Runs with PBEsol in the unnamed plane-wave code are used to find the pressure that brings the density of CaCd2P2 (P-3m1) to 4.95 g/cm³, within 0.03 g/cm³. The choice is limited to -2, -1, 0, 3, 7, 15, 30, 50, 75 and 100 GPa, since runs are possible only there.

The search starts at 0 GPa, which gives 5.01 g/cm³. -2 GPa comes next and gives 4.85 g/cm³. It was chosen because the value so far is too high and pressure raises the density.

A linear estimate from the last two runs puts the target near -0.7 GPa. The closest available setting is -1 GPa, which gives 4.93 g/cm³. The search therefore ends, since the result is within the tolerance.